Exercise: at which biaxial strain in the (0001) plane does the in-plane stress of VAlC2 (P3m1) reach 4.12 GPa, within 0.90 GPa? We answer this with calculations using PBEsol in VASP. A calculation is possible at -2, -1, +1 and +2 %, but at no other setting.

The first run is at -2 %. It gives -10.23 GPa. The value so far is too low. We know that more stretching needs more tensile stress. So the next setting is +1 %, on the side this points to. It gives 4.53 GPa. That is within the tolerance, and no further run is needed.